We look for the biaxial strain in the (0001) plane that gives ReWMo2S8 (P3m1) a volume per atom of 17.428 Å³, to within 0.050 Å³, using PBE+D3(BJ) in GPAW. The only settings we can calculate are -2, -1, 0, +1 and +2 %.

The run at 0 % gives 17.182 Å³. So far the value is too low, and stretching a crystal usually gives it more volume. This points to +1 % as the next setting. It gives 17.447 Å³. This is within the tolerance, so the search stops here.